The task is to find which of 16 crystals that contain silicon has a Debye temperature of 346.3 K, to within 20.0 K. We work through the candidates one by one. The calculations use SevenNet-0 in SevenNet 0.13.0.

For each candidate, the mean atomic mass is known in advance. The values are listed here.

| candidate | structure | mean atomic mass (u) |
|---|---|---|
| Cd2SiGeO6 | R3 | 42.15 |
| Co3RuSi8 | R-3m | 41.88 |
| ZrTi2NiSi4 | Pm | 44.75 |
| Fe6SiGeB | P-6 | 49.62 |
| MgSiO3 | Imm2 | 20.08 |
| Si9Sn | I-4 | 37.15 |
| TiRu2MoSi2 | Pmc2_1 | 67.02 |
| Cd4SiSnO8 | C2/m | 51.74 |
| SiGeSn2O8 | Cmm2 | 38.84 |
| Hf5AlSiC3 | R3m | 98.36 |
| ZrVSi4 | P2/c | 42.42 |
| Si4Ge3Sn3 | Imm2 | 68.64 |
| NiPt3Si4 | P2_1/m | 94.53 |
| Si3Ge3N8 | R3 | 29.59 |
| SiO2 | P3_221 | 20.03 |
| Pd2SiGe | Pmn2_1 | 78.39 |

I used a trend from earlier results for crystals that contain silicon. In these, a higher mean atomic mass mostly comes with a lower Debye temperature.

Our first candidate is Fe6SiGeB, with a calculated Debye temperature of 429.5 K. That value is too high. We move to a higher mean atomic mass and take TiRu2MoSi2, whose mean atomic mass is 67.02 u. The result is 279.6 K. A linear estimate from the last two results gives a mean atomic mass of about 59.28 u. Cd4SiSnO8 is the closest of the remaining candidates, with 51.74 u. It gives 346.9 K. This result is within the tolerance, so the search is over. This is the crystal we wanted.